We require a crystal, from 15 crystals of space group F-43m, whose volume per atom is 12.251 Å³ (tolerance 0.300 Å³). Each candidate is calculated in turn with SevenNet 0.13.0 at the SevenNet-0 level. The mean atomic mass of each candidate is already known and is listed below.

```
candidate     mean atomic mass (u)
Sc2ZnN2F2                       32
InCu4Ag                         79
Li2GaPt                         70
BaNaZrBiO6                      56
SrDyMgSbO6                      49
TaNbW4                         168
HfSiO4                          45
MgAg4Sn                         96
CaZrHfPbO6                      61
SrCaZrHfO6                      49
MgAgAuSn                       112
MgPt4Sn                        154
TiNbRhMo                        85
Zr6SnPbO8F12                    44
LiLaTiNbO6                      38
```

For crystals of space group F-43m, previous results indicate that the volume per atom is mostly larger where the mean atomic mass is higher. The choice of the next candidate follows this trend.

CaZrHfPbO6 was calculated first and gives 14.382 Å³. Being too high, this points towards a lower mean atomic mass. The candidate LiLaTiNbO6, with a mean atomic mass of 38 u, gives 12.523 Å³. That identifies the crystal sought. The search is complete after two runs.